# Adjusting the share of Pb replaced by Ca until PbI2 (CdI2 type) has the wanted lattice parameter a

The question is at which share of Pb replaced by Ca the lattice parameter a of PbI2 (CdI2 type) reaches 4.4585 Å, within 0.0090 Å. I answer it with PBE+D3(BJ) calculations in the unnamed plane-wave code. The available runs cover 0, 25, 50, 75 and 100 %, with nothing in between.

I start at 0 % and get 4.5595 Å. The first run was made at an extreme of the available settings, and the value obtained was too high. Only the settings on one side therefore remain, and 50 % is taken next. It gives 4.5080 Å. Drawing a straight line through the last two results, I expect the target near 98 %. I run the nearest available setting, 100 %, and get 4.4338 Å. A straight line through the last two runs reaches the target at about 83 %. The nearest setting available is 75 %, and it gives 4.4779 Å. Although 4.4585 Å falls between the results for the neighbouring settings 75 % and 100 %, neither of them comes within the tolerance, so the search ends without a match. Of the two, 75 % comes closest with 4.4779 Å, and interpolating linearly between them puts the target near 86 %.